At what biaxial strain in the (0001) plane does Zr4AlCdC2 (P-6m2) reach a strain normal to the plane of −0.826 %, within 0.080 %? Calculations with PBE in GPAW can answer that, as follows. Runs can be set up at -1.5, -0.75, +0.75 and +1.5 %, but not at any setting other than these.

The first run, at −1.5 %, gives 0.826 %. The value so far is too high. Since a crystal that is stretched in a plane usually gets thinner across it, the next setting to try is +0.75 %, which gives −0.400 %. A straight line through the last two runs reaches the target at about +1.53 %. The nearest available setting is +1.5 %, which gives −0.791 %. That falls within the tolerance around the target, which ends the search.